### Finding the pressure at which GePb5C4 (R3m) reaches a target change in volume per atom

The task is to tune the pressure for GePb5C4 (R3m) until its change in volume per atom is -0.7 %, give or take 0.1 %. Each run is a PBEsol calculation in VASP. The setting is limited to a fixed set. It can take 0.5, 1, 1.5 and 2 GPa, and nothing in between.

Starting at 1.5 GPa gives -1.9 %.

The value is too low. We do not yet know the direction, so we try 0.5 GPa. This gives -0.6 %. This is within the tolerance. The search ends after two runs.